For Si3Ge5 (P3m1), I searched for the pressure that gives a mean nearest-neighbour distance of 2.41 Å, within 0.01 Å. The runs used GFN1-xTB in tblite 0.8.0. At the moment the only settings I can compute are 0, 2, 4 and 6 GPa.

At 0 GPa, the first result is 2.46 Å.

Right now the value is too high. Since pressure usually brings the atoms closer together, I moved to 2 GPa. The value there is 2.44 Å.

Still short of the target, though in the right direction. At 6 GPa the result is 2.41 Å.

That is close enough to the target of 2.41 Å, and I stopped there.